Search among 13 crystals that contain scandium for a formation energy of -0.8369 eV/atom, tolerance 0.1000 eV/atom. Each candidate run separately with LDA in VASP 6.6.1. Each candidate already has a calculated mean nearest-neighbour distance. The values are below.

| candidate | mean nearest-neighbour distance (Å) |
|---|---|
| ScFeAsO (P4/nmm) | 2.173 |
| ScInSi2O7 (C2) | 1.710 |
| ScInN2 (C2/m) | 2.229 |
| ScAg3C (Pm-3m) | 2.305 |
| Sc2TiZnO6 (R3) | 1.946 |
| Sc2GeTe4 (Cccm) | 2.862 |
| ScGaN2 (Cm) | 1.967 |
| ScAl2GaN4 (P3m1) | 1.917 |
| YScAl2N4 (Pmmm) | 2.161 |
| LaScNb2O8 (C2) | 1.949 |
| Y2ScAlO6 (P-6m2) | 1.993 |
| Sc2CdS4 (Ama2) | 2.468 |
| Sc2AsO (R-3m) | 2.376 |

For crystals that contain scandium, a larger mean nearest-neighbour distance mostly goes with a higher formation energy. That is from earlier results. We use it to pick the next candidate. Sc2CdS4 first. Result: -1.4913 eV/atom. Under target, so larger mean nearest-neighbour distance next. Candidate Sc2GeTe4, mean nearest-neighbour distance 2.862 Å. Result: -0.8150 eV/atom. So this crystal meets the target of -0.8369 eV/atom. Search finished after two runs.